For Li2Se (antifluorite), we vary the biaxial strain in the (110) plane and calculate the minimum direct gap with PBE in Elk until it meets 3.33 eV, within 0.01 eV. For this question, the workflow performs runs at 0, +0.5, +1 and +1.5 % and at no intermediate setting.

At +1.5 %, the first calculation yields 3.22 eV.

The first run uses a setting at the end of the available range and gives a value that is too low. Only settings on one side remain, so the next run uses +1 %, which gives 3.28 eV.

A linear estimate from the last two runs puts the target near +0.58 %. We run at +0.5 %, the closest available setting, and obtain 3.33 eV.

With the result inside the tolerance around the target of 3.33 eV, the search finishes after three runs.

The table below lists all runs described above in the order in which they were made.

| strain (%) | minimum direct gap (eV) |
|---|---|
| 1.5 | 3.22 |
| 1 | 3.28 |
| 0.5 | 3.33 |